Band gap among crystals that contain tellurium

This search looks for a crystal among 8 crystals that contain tellurium whose band gap comes to 2.12 eV, to within 0.09 eV. Each is calculated in turn with r2SCAN in GPAW 26.7.0.

Mean atomic mass is already known for all candidates:

```
candidate,structure,mean atomic mass (u)
CdPbTe2,I4/mcm,143.7
GeSnTe2,Imma,111.6
Ga2TeSeS,Cc,75.6
Mg3Zn2CdTe6,Cm,90.1
Mg2TeS,P3m1,52.1
Zn3SnTe4,P4/mmm,103.2
Li2CdGeTe4,I-42m,88.7
AlAuTeSe,P4mm,107.6
```

Among crystals that contain tellurium, earlier results link a higher mean atomic mass to a smaller band gap in most cases. The search uses this to pick the next candidate.

The first crystal calculated is GeSnTe2, with a band gap of 0.00 eV. Result too low. Next candidate Mg2TeS, mean atomic mass 52.1 u, lower than before. Result 2.14 eV. Target met. This crystal ends the search after two runs.